We are looking for a crystal with a formation energy of -2.7235 eV/atom, within 0.1000 eV/atom, among 12 crystals of four elements. The formation energy of each candidate is calculated with PBE in the unnamed code, one by one.

Here is the known mean atomic mass for each candidate:

| candidate | mean atomic mass (u) |
|---|---|
| HfTaNb2N4 (P3m1) | 75 |
| NaLaZr2O6 (Cm) | 44 |
| Cs2LiMoF6 (Fm-3m) | 48 |
| NiCuAg4Ge2 (Pmm2) | 87 |
| Zr2TiSnO8 (I-42m) | 40 |
| LaGaIn2O6 (R3) | 53 |
| LiTi2BiO6 (P4/mmm) | 41 |
| Sr3Li4PbN4 (I-42m) | 46 |
| LaTaP2F2 (R-3m) | 70 |
| AlGa2In3Sb6 (Cm) | 103 |
| YbZrWO6 (P4mm) | 60 |
| Sr2NbPbO6 (P4mm) | 57 |

Earlier results for crystals of four elements offer a useful guide: those with a higher mean atomic mass mostly have a higher formation energy as well.

LaTaP2F2 goes first, and its formation energy comes out at -1.4112 eV/atom. The value lies above the target. A crystal with a lower mean atomic mass should help, so Sr3Li4PbN4 (46 u) is next, giving -0.3361 eV/atom. Sr3Li4PbN4 breaks the rule of thumb. Its result lies further from the target, which shows that the mean atomic mass alone does not decide the outcome. Since the last result was too high, a candidate with a lower mean atomic mass was taken. For Zr2TiSnO8 (40 u), -2.7764 eV/atom was obtained. This is the crystal we were looking for.